At what biaxial strain in the (0001) plane does HfTiS4 (P-3m1) get a strain normal to the plane of -0.86 %, within 0.09 %? Calculations with r2SCAN+D3(BJ) in GPAW answer that. Settings other than -2, -1, +1 and +2 % could not be run, so only those values are covered.

First try: -2 %, which gives 0.84 %. Given that a crystal that is stretched in a plane usually gets thinner across it and that the result is too high, -1 % is next. That run returned 0.43 %. From a linear estimate through the last two runs, the target should be near +2.1 %. The closest available setting, +2 %, gives -0.90 %. With that, the target is met within tolerance and no further runs are needed.